Control of the share of Na replaced by K to set the volume per atom of NaH (rock salt)

At which share of Na replaced by K does NaH (rock salt) attain a volume per atom of 13.61 Å³ (tolerance 0.40 Å³)? This is addressed with PBEsol calculations performed in VASP. Calculations are available only at the following settings: 0, 25, 50, 75 and 100 %.

Starting at 25 %, the calculation returns 16.16 Å³. Too high. To determine the trend, a second run is made at 75 %, yielding 20.19 Å³.

Since the previous step increased the deviation, the next setting is 0 %, on the other side, with 13.75 Å³. As this is within tolerance of the target value, no further runs are needed.